**ScZnTlC2 (P-4m2): pressure required for a target lattice parameter c**

For ScZnTlC2 (P-4m2), the pressure giving a lattice parameter c of 5.280 Å within 0.020 Å is located with PBE calculations in VASP 6.6.1. Computations were restricted to 0, 5, 10, 15 and 20 GPa.

A first run at 0 GPa gives 5.596 Å. Because pressure usually shortens the lattice parameters, a value that is too high calls for 5 GPa. This gives 5.439 Å. A straight line through the last two runs reaches the target at about 10.1 GPa. The nearest available setting, 10 GPa, gives 5.338 Å. From a straight line through the last two results, the target lies at about 12.9 GPa. We run at 15 GPa, the nearest setting available, and obtain 5.267 Å. This lies within tolerance, so the search stops after four runs.

The table below gives every run in chronological order.

```
pressure (GPa),c (Å)
0,5.596
5,5.439
10,5.338
15,5.267
```